## Basal-plane lattice thermal conductivity at 300 K screening across crystals that contain cadmium

Target: a basal-plane lattice thermal conductivity at 300 K of 1.68 W/(m K), within 0.30 W/(m K), among 10 crystals that contain cadmium. Each candidate is calculated separately with PET-OMAD-S in UPET.

Table: Debye temperature of the candidates, from earlier calculations.

| candidate | structure | elastic Debye temperature (K) |
|---|---|---|
| CaCdF4 | P4/mmm | 377 |
| KLiCdTe2 | I-4m2 | 139 |
| Zn3CdSe2S2 | P3m1 | 267 |
| Cd2HgS3 | P3m1 | 189 |
| CdZnS2 | P-4m2 | 276 |
| MgCd2Te3 | P3m1 | 157 |
| ZnCdTe2 | P3m1 | 183 |
| Cd2HgTe3 | P3m1 | 140 |
| Cd2HgSe3 | P3m1 | 163 |
| CdGeAs2 | I-42d | 247 |

Trend for crystals that contain cadmium from earlier results: higher Debye temperature, mostly higher basal-plane lattice thermal conductivity at 300 K. The search follows this trend.

The first candidate is CaCdF4. Its basal-plane lattice thermal conductivity at 300 K comes out as 3.72 W/(m K). Above target, so the next choice is CdZnS2, with a lower Debye temperature of 276 K. It yields 16.33 W/(m K). The result for CdZnS2 moved away from the target, against the rule of thumb. The Debye temperature is therefore not all that counts. The search continues. Since the result exceeds the target, the search turns to KLiCdTe2, whose Debye temperature is lower, at 139 K. Its result is 0.74 W/(m K). Linear estimate from the last two points: target at a Debye temperature of about 147 K. Closest remaining candidate: Cd2HgTe3, at 140 K. Result: 1.57 W/(m K). With a deviation from 1.68 W/(m K) inside the tolerance, this crystal is the one sought.